**Pressure needed for the target mean nearest-neighbour distance of Sr2ZnWO6 (Fm-3m)**

Using PET-OMat-S in UPET 0.3.1, we search for the pressure at which the mean nearest-neighbour distance of Sr2ZnWO6 (Fm-3m) equals 2.125 Å within 0.001 Å. The available settings are limited to 0, 2, 4 and 8 GPa.

The first run, at 0 GPa, gives 2.140 Å. The value so far is too high. Since pressure usually brings the atoms closer together, the next run used 4 GPa, which gave 2.125 Å. This is close enough to the target, and the search ends after two runs.